A search among crystals of three elements for a given mean nearest-neighbour distance

Calculations with r2SCAN+rVV10 in the unnamed code are made one candidate at a time to find which of 14 crystals of three elements has a mean nearest-neighbour distance of 1.92 Å, within 0.04 Å. The candidates and their known mean atomic mass are as follows.

| candidate | structure | mean atomic mass (u) |
|---|---|---|
| MgPb3O4 | P4/mmm | 89 |
| Ni4SiGe3 | Cm | 60 |
| MgSnSe2 | P4/nmm | 75 |
| MgCdTe2 | P-4m2 | 98 |
| Mo2Se3S | P-3m1 | 77 |
| ZrSeS | C2/m | 67 |
| Bi3SbTe6 | Pm | 151 |
| NiAuSn2 | P-3m1 | 123 |
| NiAsO4 | I4_1md | 33 |
| Ga6AsN5 | R32 | 47 |
| GaB2N3 | Fmm2 | 22 |
| ZrMoS4 | P-6m2 | 53 |
| TaSnSe4 | P-3m1 | 103 |
| CuSbS2 | Pnma | 62 |

Earlier results for crystals of three elements show that a higher mean atomic mass mostly comes with a larger mean nearest-neighbour distance. This trend guides the choice of candidates.

The first candidate is ZrSeS, with a calculated mean nearest-neighbour distance of 2.60 Å.

The result is too high. The next candidate, GaB2N3, has a lower mean atomic mass (22 u) and gives 1.52 Å.

The linear estimate from the last two results is a mean atomic mass of about 39 u. NiAsO4, with 33 u, is the nearest remaining candidate. Its result is 1.81 Å.

Linear estimation from the last two results places the target near a mean atomic mass of 37 u. The closest remaining candidate is Ga6AsN5, at 47 u, which gives 1.89 Å.

The result agrees with the target of 1.92 Å within the tolerance. The search ends with this crystal.